Target volume per atom of TiTa2C3 (P-3m1) and the strain along [0001] under uniaxial stress that yields it

This section determines the strain along [0001] under uniaxial stress that gives TiTa2C3 (P-3m1) a volume per atom of 10.85 Å³, within 0.01 Å³, from CHGNet 0.3.0 calculations in the chgnet package. The available settings are limited to -3.6, -2.4, -1.2 and 0 %.

The first run, at 0 %, gives 10.94 Å³. So far the result is too high. From physics, stretching a crystal usually gives it more volume. This points to -1.2 %, and the run gives 10.91 Å³. From a straight line through the two most recent runs, the target lies at roughly -3.6 %. At -3.6 %, the closest available setting, we find 10.85 Å³. This lies within the tolerance of the target, and the search ends here.